# Target ionisation energy for GeSnO4 (single layer): a search over strain along a shortest lattice vector under uniaxial stress

The aim is to find the strain along a shortest lattice vector under uniaxial stress at which GeSnO4 (single layer) has an ionisation energy of 8.47 eV, to within 0.01 eV. I use PBEsol in VASP. Available settings: -1.6, -0.8, 0, +0.8 and +1.6 %. Calculations at other settings are not possible.

My first run is at 0 %. It gives 8.43 eV. The value falls short of the target. With only one run I cannot tell which way to go, so I try +1.6 %, which gives 8.34 eV. Fitting a straight line to the last two runs, I expect the target near -0.71 %. The run at -0.8 %, the nearest option, gives 8.47 eV. It matches the target of 8.47 eV within the tolerance. Search complete.